**Finding the right thickness of a film with (11-20) faces for a target minimum direct gap in MgZnSe2 (P3m1)**

For MgZnSe2 (P3m1), I searched for the thickness of a film with (11-20) faces that sets its minimum direct gap to 2.94 eV, within 0.03 eV, using PBE in GPAW. Before these calculations, I had relaxed the crystal structures with PBEsol. The settings available to me were limited to 4.1, 6.1, 8.2 and 10.2 Å.

At 6.1 Å, the result is 2.54 eV. Since the value is too low and one run cannot show the direction, I added a run at 4.1 Å. It gives 2.93 eV. That is close enough to the target of 2.94 eV, so the search ends after two runs.